Goal: a density of 7.763 g/cm³ ± 0.009 g/cm³ for Bi2S2O (P4/nmm), by varying the biaxial strain in the (001) plane. Calculations: PET-MAD-S 1.6+D3(BJ), UPET 0.3.1. Runs are possible only at -2.25, -1.5, -0.75 and 0 %.

A first run at 0 % yields 7.642 g/cm³.

So far the value is too low, and stretching a crystal usually lowers its density. This points to -0.75 %, giving 7.707 g/cm³.

A linear estimate puts the target at about -1.40 %, so -1.5 % is next and gives 7.768 g/cm³.

The result is close enough to 7.763 g/cm³, so the search is complete after three runs.